**The effective hole mass of crystals that contain gadolinium and a search for a target value**

There are 8 crystals that contain gadolinium to choose from, and the one wanted has an effective hole mass of 0.940 mₑ, to within 0.020 mₑ. Its effective hole mass is found by calculations with PBE in VASP, done for one candidate after another.

For each candidate, the band gap has been calculated before, and the values are given in the table below.

| candidate | band gap (eV) |
|---|---|
| KGdSeO (R3m) | 1.216 |
| GdScO3 (Pnma) | 3.186 |
| GdYAl2O6 (R32) | 3.130 |
| GdScO3 (P3m1) | 3.159 |
| GdLuO3 (P3m1) | 3.219 |
| Gd2SeO2 (P-3m1) | 1.340 |
| LaGdCu2O4 (C2/m) | 2.237 |
| LaGd3S6 (P3m1) | 1.194 |

Previous results for crystals that contain gadolinium indicate that the effective hole mass is mostly larger where the band gap is larger. This relation guided the search.

GdScO3 (Pnma) is calculated first, with a result of 1.054 mₑ. The value is too high. The next choice is therefore GdYAl2O6, which has a smaller band gap of 3.130 eV, and its result is 0.953 mₑ. This result is close enough to the target of 0.940 mₑ, so the search ends with this crystal after two runs.